### Locating a desired effective hole mass among crystals of three elements

The aim was to identify which of 14 crystals of three elements had an effective hole mass of 1.069 mₑ within 0.070 mₑ. Candidates were calculated one after the other with GLLB-SC in GPAW 26.7.0. The crystal structures had been relaxed with PBEsol before these calculations.

Earlier calculations had provided the minimum direct gap for every candidate, as summarised in the following table.

```
candidate         minimum direct gap (eV)
BaCa2Sb2 (P-3m1)                     2.77
SiGeO4 (C222_1)                      7.71
PbIF (P4/nmm)                        3.53
Ru3OsP8 (C2/m)                       1.49
Ga2AsP (Cm)                          1.65
HfSiC2 (Cm)                          1.88
K3IO (Pm-3m)                         4.41
Al2GaSb3 (I-4m2)                     1.29
TiSnS4 (I-4)                         2.31
Cu4I3Cl (Cm)                         2.19
Zn3Te2S (P3m1)                       1.01
LiGaTe2 (I-42d)                      2.93
ZnCdSe2 (P3m1)                       1.61
ZnPb2Se3 (P3m1)                      2.09
```

The selection relied on a trend observed earlier for crystals of three elements: where the minimum direct gap was larger, the effective hole mass was mostly larger as well. We began with TiSnS4, which gave 0.882 mₑ. As the result was too low, LiGaTe2 followed, with a larger minimum direct gap of 2.93 eV. It gave 0.397 mₑ. Contrary to the guiding tendency, the result for LiGaTe2 moved away from the target. Factors other than the minimum direct gap evidently played a role, and the search continued. As the result was too low, K3IO followed, with a larger minimum direct gap of 4.41 eV. It gave 2.038 mₑ. A straight line through the last two results placed the target at a minimum direct gap of about 3.54 eV. Of the remaining candidates, PbIF came closest, with 3.53 eV, and gave 1.055 mₑ. This crystal was accordingly the one sought, and no further candidates were examined after four runs.